The aim was to find which of 14 crystals of space group R3 has a minimum optical phonon frequency of 69.19 cm⁻¹ to within 5.00 cm⁻¹. Candidates were calculated one after another with SevenNet 0.13.0 at the SevenNet-0+D3(BJ) level.

For each candidate, the volume per atom obtained in earlier calculations is summarized in the table below.

| candidate | volume per atom (Å³) |
|---|---|
| LuIn3O6 | 13.17 |
| ScIn3O6 | 12.74 |
| KLiBi2O6 | 13.85 |
| In6BSb7 | 31.73 |
| Sc2I3Br3 | 34.41 |
| Mg2HfSiO6 | 10.05 |
| Zn2GeSnO6 | 10.88 |
| Al2GaInS6 | 18.28 |
| MgHf2ZnO6 | 11.54 |
| Lu2AlGaO6 | 11.28 |
| Mg2SiGeO6 | 9.37 |
| Na2TaNbO6 | 12.08 |
| Sc2Br3F3 | 22.93 |
| MgCdSn2O6 | 12.31 |

For crystals of space group R3, earlier results indicate that the minimum optical phonon frequency is mostly lower when the volume per atom is larger. This relation was applied in selecting the candidates. The search was started with MgCdSn2O6, giving 114.94 cm⁻¹. Since the value exceeded the target, Al2GaInS6, with a larger volume per atom of 18.28 Å³, was calculated next, yielding 71.73 cm⁻¹. Agreement within the tolerance was thereby obtained, and the search among the crystals was ended after two runs.